Goal: among 12 crystals of three elements, find one with a band gap of 1.0 eV within 0.1 eV. Each candidate is calculated in turn with HSEsol using the unnamed code. All crystal structures had been relaxed with PBE+D3(BJ) before these calculations.

Already known for every candidate is its mean atomic mass, given here.

| candidate | structure | mean atomic mass (u) |
|---|---|---|
| SnTeS | R3m | 92.79 |
| ReWSe4 | P-6m2 | 114.32 |
| V2Mo2O11 | R-3m | 31.32 |
| Nb2Mo2O11 | R-3m | 36.91 |
| LiV2O5 | Pmmn | 23.60 |
| NaInBr4 | P3m1 | 76.24 |
| Ta2Mo2O11 | R-3m | 48.65 |
| W2Te3Se | P3m1 | 138.24 |
| WMoO4 | Cm | 57.30 |
| Zr3HfSe8 | P-3m1 | 90.33 |
| NaInI4 | P3m1 | 107.57 |
| W4S3O5 | Cm | 75.96 |

The choice is guided by earlier results for crystals of three elements: where the mean atomic mass is higher, the band gap is mostly smaller.

With Ta2Mo2O11 as the starting point, the result is 3.9 eV.

Since the result exceeds the target, W2Te3Se follows, with a higher mean atomic mass of 138.24 u, and yields 1.0 eV.

The search ends here, after two runs: this crystal meets the target, 1.0 eV.